The aim here is to find the biaxial strain in the (001) plane at which ReO3 (ReO3 type) has a strain normal to the plane of -0.305 %, within 0.040 %. The strain normal to the plane was calculated with PBEsol in the unnamed plane-wave code. Runs could be performed only at -2.4, -1.2, +1.2 and +2.4 %.

The first run, at +2.4 %, gives -0.380 %.

Our value is too low. We know that a crystal that is stretched in a plane usually gets thinner across it, so the next setting to try is +1.2 %, and it yields -0.196 %. The target of -0.305 % lies between the results for the neighbouring settings +1.2 % and +2.4 %, but neither result is within the tolerance. The closest is +2.4 %, with -0.380 %. A straight line between the two results reaches the target at about +1.9 %.